At which biaxial strain in the (010) plane does the volume per atom of Ti3MoSi4 (Pmmm) reach 14.52 Å³? We allow a tolerance of 0.02 Å³ and find the answer with PET-OMat-S calculations in UPET. Only the following settings are open to us for calculations: -2.25, -1.5, -0.75 and 0 %. Any answer must come from one of these.

As a starting point we choose 0 %, and the calculation gives 14.64 Å³.
Let us use what we know from physics. The current value is too high, and stretching a crystal usually gives it more volume. That points us toward −1.5 %, and the calculation gives 14.43 Å³.
If we draw a straight line through the last two results, it meets the target at roughly −0.86 %. We take the closest available setting, −0.75 %, and get 14.53 Å³.
Because this is within the tolerance, the search is finished after three runs.